### Tuning the volume per atom of CdPbS2 (P3m1) by pressure

The task is to locate the pressure at which CdPbS2 (P3m1) reaches a volume per atom of 27.886 Å³, with a tolerance of 0.100 Å³. Calculations were done with PBEsol in Quantum ESPRESSO. Only the following settings can be checked: 0, 1, 2, 3 and 4 GPa.

The first run, at 0 GPa, gives 29.086 Å³. The value so far is too high. Since pressure lowers the volume per atom, the next run moves to 1 GPa, which gives 28.445 Å³. A straight line through the last two runs reaches the target at about 1.9 GPa. The nearest available setting is 2 GPa, which gives 27.863 Å³. Since this is within tolerance, the search ends after three runs.